**Tuning the lattice parameter a of SrHfSb6 (Cm) through the pressure**

Calculations with RPBE in SIESTA 5.4.2 are used to find the pressure at which the lattice parameter a of SrHfSb6 (Cm) comes to 9.21 Å, within 0.05 Å. The available runs cover 0, 1.5, 3 and 6 GPa and nothing in between.

A first run at 0 GPa returns 9.66 Å. It is known that pressure usually shortens the lattice parameters. With the current value too high, the search moves to 3 GPa and obtains 9.30 Å. The value moved toward the target without reaching it. Going further on, to 6 GPa, gives 9.07 Å. None of the settings works. The target of 9.21 Å lies between the values from 3 GPa and 6 GPa, adjacent settings that both fall outside the tolerance. Of these, 3 GPa is closer, with 9.30 Å. Interpolating linearly, the target corresponds to about 4.2 GPa.